The aim here is to find the number of layers that gives Ge2SeS (Pmc2_1) a mean nearest-neighbour distance of 2.4682 Å within 0.0010 Å. All calculations were done with rev-vdW-DF2 in VASP. Only 1, 2, 3 and 4 layers can be used as settings.

At 2 layers, the first calculation yields 2.4798 Å. This is above the target, and a single run does not show which way to go, so I made a second run at 4 layers. It gives 2.4880 Å. The change went the wrong way. Turning to the other side, at 1 layer, gives 2.4681 Å. This falls within the tolerance, which ends the search after three runs.